I looked for the biaxial strain in the (0001) plane that brings the mean nearest-neighbour distance of Te (P3_121) to 2.9264 Å, within 0.0009 Å, using PBE+D3(BJ) in CP2K. Only 0, +1.2, +2.4 and +3.6 % are available as settings for the runs, so intermediate values can't be checked directly.

The first run, at +2.4 %, gives 2.9201 Å. That's too low, and from one run there's no telling which way to go, so the second run is at +3.6 %. It gives 2.9134 Å. The linear estimate from the last two runs is about +1.3 %. I used the nearest available setting, +1.2 %, and got 2.9262 Å. That's within the tolerance, so the search is done.